### Selection of a crystal by density from crystals of space group Pm-3n

The target was a density of 13.1 g/cm³, within 0.4 g/cm³, among 16 crystals of space group Pm-3n. Calculations used PBE in the unnamed code, one candidate at a time. Known values of the mean atomic mass for the candidates were as follows.

| candidate | mean atomic mass (u) |
|---|---|
| BN | 12.41 |
| Cu | 63.55 |
| Pt | 195.08 |
| VS3 | 36.78 |
| SrB3C3 | 22.30 |
| GaN | 41.87 |
| Nb | 92.91 |
| Be | 9.01 |
| Ge3N | 57.97 |
| Lu | 174.97 |
| GaSb3 | 108.75 |
| Y3W | 112.64 |
| Mo | 95.95 |
| AlN | 20.49 |
| Sb | 121.76 |
| Hf | 178.49 |

Earlier results for crystals of space group Pm-3n showed that those with a higher mean atomic mass mostly had a higher density. This trend guided the choice of candidates.

Candidate 1, Nb, gave a density of 8.3 g/cm³. The result lay below the target. The next candidate, Lu, had a higher mean atomic mass (174.97 u) and gave 9.5 g/cm³. Too low. A higher mean atomic mass was sought, and Pt, at 195.08 u, gave 20.0 g/cm³. A straight line through the last two results put the target at a mean atomic mass of about 181.86 u. Of the remaining candidates, Hf came nearest (178.49 u) and gave 13.1 g/cm³. This crystal met the target, so the search stopped here.